In this example we ask at which share of Ti replaced by Hf the distance to the site's neighbours of Ti2CO (R-3m) reaches 2.139 Å, within 0.005 Å. We answer the question with calculations using PBEsol in VASP 6.6.1. The calculations can be carried out only at the following settings: 0, 7.14, 12.5 and 25 %.

A first calculation is made at 7.14 %. The result is 2.192 Å. Because the value is too high and one run gives no sense of direction, we make a second run, at 0 %. This gives 2.141 Å. This is within the tolerance of the target, so the search ends here after two runs.